Searching films with (11-20) faces for a wanted ionisation energy

We looked for a crystal with an ionisation energy of 6.00 eV, give or take 0.10 eV, among 10 films with (11-20) faces. Candidates were calculated one by one with HISS in the unnamed plane-wave code. The crystal structures were relaxed with HSE06 before these calculations.

The band gap of every candidate is already known from earlier calculations:

```
candidate          crystal structure    film  band gap (eV)
InHgPSe(11-20)                   R3m   6.3 Å          2.010
La2MgMnO6(11-20)                 R-3   8.2 Å          3.709
MgTiO3(11-20)                    R3c   7.6 Å          5.556
Mg2CdHgTe4(11-20)               P3m1  11.4 Å          2.409
ZnInAsSe(11-20)                  R3m   4.2 Å          2.947
RbGaSbH(11-20)                  P3m1   4.4 Å          1.904
CuScO2(11-20)                   R-3m   9.6 Å          4.166
CoAs2O6(11-20)                 P-31m   4.8 Å          4.571
ZnTe(11-20)                   P6_422  11.4 Å          1.425
MgZn2P2(11-20)                 P-3m1   7.8 Å          1.936
```

In earlier results for films with (11-20) faces, the ones with a larger band gap have mostly had a higher ionisation energy too. We use this to pick the next candidate. First up is ZnTe(11-20). Its ionisation energy comes out at 5.52 eV. Since that is too low, we pick MgZn2P2(11-20), whose band gap is larger at 1.936 eV. Its result is 5.16 eV. MgZn2P2(11-20) didn't behave as the rule of thumb suggests, and the result drifted from the target. Other factors besides the band gap matter here, and we keep going. Since that is too low, we pick ZnInAsSe(11-20), whose band gap is larger at 2.947 eV. Its result is 6.17 eV. Going by a linear estimate through the last two results, the target needs a band gap of about 2.777 eV. Next is Mg2CdHgTe4(11-20), closest at 2.409 eV, which gives 6.03 eV. That fits, so the search stops with this crystal.